We wish to know the share of Se replaced by Te at which the density of states near the Fermi level of TiSeS (P3m1) comes to 0.434 states/eV per atom, give or take 0.007 states/eV per atom. Calculations with PBE+D3(BJ), carried out in GPAW, will settle the question. It should be borne in mind that the computations are limited to 0, 25, 50, 75 and 100 %.

At 50 % the calculation gives 0.372 states/eV per atom. This is too low, and a single run cannot tell us which way to go, so a second run is made at 100 %. It gives 0.435 states/eV per atom.

This is within the tolerance, so the search stops here. Interpolated between the runs, the setting for exactly 0.434 states/eV per atom comes out at about 99.2 %.